The task is to find the pressure that brings the volume per atom of Si5Sn2C (Cmm2) to 19.79 Å³, within 0.05 Å³. Each run is a calculation with PET-OMat-S in UPET. Only the settings 0, 1, 2, 3 and 4 GPa can be computed. Values between them are not available.

The first run, at 3 GPa, gives 20.04 Å³.

The current value is too high. We recall that pressure lowers the volume per atom. This points to 4 GPa as the next setting, and the calculation gives 19.82 Å³.

The result is close enough to 19.79 Å³. The search is complete after two runs.